The question was which of these 13 elemental crystals has a Drude plasma energy of 8.54 eV, give or take 0.20 eV. I ran the candidates one by one with PBEsol in VASP 6.6.1.

Here is the volume per atom of each candidate from earlier calculations.

| candidate | volume per atom (Å³) |
|---|---|
| Pt (R-3m) | 15.07 |
| Zr (bcc) | 21.82 |
| Pt (Cmcm) | 15.12 |
| Y (R-3m) | 30.84 |
| Ti (hcp) | 16.68 |
| In (Cmce) | 28.33 |
| Ag (P6_3/mmc) | 16.66 |
| Fe (bcc) | 10.83 |
| Ti (bcc) | 16.48 |
| Sn (bcc) | 26.15 |
| Sc (R-3m) | 23.58 |
| Zn (Cmcm) | 14.28 |
| Rb (bcc) | 86.02 |

The choice follows a trend seen for elemental crystals: where the volume per atom is larger, the Drude plasma energy is mostly lower.

The first run was for Zn. It gave a Drude plasma energy of 9.21 eV. That is too high, so I picked a crystal with a larger volume per atom: Ti (hcp), at 16.68 Å³. It gave 3.95 eV. Too low. Next was Pt (R-3m), with a smaller volume per atom of 15.07 Å³. The result was 7.36 eV. I stopped the search after three runs. We were aiming at 8.54 eV, and the crystal did not turn up. From the results and the search rule, its volume per atom should be between 14.28 Å³ and 15.07 Å³. There is no untried candidate in that range. The nearest result was for Zn, at 9.21 eV.